This search looks for the biaxial strain in the (001) plane at which the band gap of BAs (zinc blende) comes to 0.945 eV, within 0.040 eV. Each run uses PBEsol in Quantum ESPRESSO. Only the values 0, +1, +2 and +3 % can be sampled in the calculations.

The starting point is 0 %. It gives 1.081 eV. Run one used the outermost setting, and the value came out too high. The remaining settings are all on one side. The search moved to +1 %. This run gave 0.870 eV. None of the available settings fits. The target of 0.945 eV lies between the results of the neighbouring settings 0 % and +1 %. Neither is close enough. The best is +1 %, which gives 0.870 eV. By a straight line, the target would be reached at about +0.6 %.